Using LDA in SIESTA 5.4.2, we search for the pressure that gives ZrB2 (P6/mmm) a lattice parameter c of 3.4560 Å, within a tolerance of 0.0020 Å. Calculations can be done at 0, 2.5, 5, 7.5 and 10 GPa and at no other settings.

We start at 0 GPa and get 3.4775 Å.

We are too high at the moment. Recall that pressure usually shortens the lattice parameters. Following that, we try 5 GPa next, which gives 3.4551 Å. That meets the target, so we stop after two runs.